**Pb2SeS (P2_1/m): locating a target density as a function of strain along [001] under uniaxial stress**

The strain along [001] under uniaxial stress required for the density of Pb2SeS (P2_1/m) to reach 7.62 g/cm³, within a tolerance of 0.01 g/cm³, is located by a series of PBE runs in VASP. Only the settings -2.4, -1.2, 0, +1.2 and +2.4 % were accessible to the calculations.

At 0 %, a value of 7.64 g/cm³ is obtained.

+1.2 % was tried next, because the value so far was too high and stretching a crystal usually lowers its density. It gave 7.61 g/cm³. This result is within the tolerance, so the search was concluded.